## A crystal with a chosen maximum zone-centre phonon frequency without LO shift from among crystals of space group Ima2

Among 11 crystals of space group Ima2, we look for one whose maximum zone-centre phonon frequency without LO shift comes to 612 cm⁻¹ within 30 cm⁻¹, calculating the maximum zone-centre phonon frequency without LO shift with MACE-MPA-0 in MACE for one candidate after another.

What is known in advance is the mean atomic mass of each candidate, set out below.

```
candidate,mean atomic mass (u)
CoNiB,42.81
TiTaSi,85.63
GaInTeSe,97.78
TiSiO4,23.32
FePdB,57.69
Ca2In2O5,43.31
Ta2NbN3,82.80
ZrTaSi,100.09
CoPdB,58.72
HfTaSi,129.17
SnSiO4,35.13
```

Earlier results for crystals of space group Ima2 show that those with a higher mean atomic mass mostly have a lower maximum zone-centre phonon frequency without LO shift. This guides the choice among the candidates.

For the first candidate, ZrTaSi, the maximum zone-centre phonon frequency without LO shift is found to be 290 cm⁻¹.

Since the result falls short of the target, we turn to a lower mean atomic mass and take CoPdB, with 58.72 u, which gives 417 cm⁻¹.

To raise the result, a crystal with a lower mean atomic mass is chosen, namely SnSiO4 at 35.13 u, and it yields 1047 cm⁻¹.

Joining the last two results by a straight line suggests a mean atomic mass of about 51.42 u for the target. Among the crystals not yet calculated, FePdB, with 57.69 u, lies nearest, and its result is 418 cm⁻¹.

On a linear estimate from the last two results, the target corresponds to a mean atomic mass of roughly 50.73 u. The closest remaining candidate is Ca2In2O5, at 43.31 u, which yields 612 cm⁻¹.

This meets the target 612 cm⁻¹ within the tolerance, and the search among the crystals concludes after five runs.